## Matching a wanted electron affinity across films with (11-20) faces that contain arsenic

The question here is which of 10 films with (11-20) faces that contain arsenic has an electron affinity of 4.41 eV, within 0.04 eV. The electron affinity is calculated for one candidate at a time with HSE06 in VASP. Structural relaxation was carried out earlier with LDA, and the relaxed structures served as input for these calculations. As a starting point, the workflow draws on earlier calculations of the band gap, listed here for every candidate.

\begin{tabular}{lrrr}
\hline
candidate & crystal structure & film & band gap (eV) \\
\hline
AlGaSbAs(11-20) & P3m1 & 8.3 Å & 1.6 \\
Zn2AsBr(11-20) & R3m & 6.1 Å & 2.3 \\
AlInAsP(11-20) & R3m & 10.1 Å & 1.4 \\
Al2BiAs(11-20) & R3m & 8.4 Å & 1.2 \\
AlB3As2P2(11-20) & R3m & 8.5 Å & 1.1 \\
In3AsP2(11-20) & P3m1 & 4.2 Å & 2.3 \\
CaBe2As2(11-20) & P-3m1 & 9.5 Å & 1.6 \\
GaInAsP(11-20) & R3m & 4.0 Å & 2.4 \\
B2SbAs(11-20) & R3m & 7.0 Å & 1.0 \\
Al2SbAs(11-20) & R3m & 14.6 Å & 1.1 \\
\hline
\end{tabular}

Since, among films with (11-20) faces that contain arsenic, the electron affinity has mostly been smaller where the band gap is larger, the workflow takes this into account when choosing the next candidate.

The first calculation, for Al2BiAs(11-20), yields 3.79 eV. Since the result lies below the target, a crystal with a smaller band gap is taken next: B2SbAs(11-20), at 1.0 eV, which gives 4.41 eV. This crystal satisfies the target within the tolerance, which ends the search after two runs.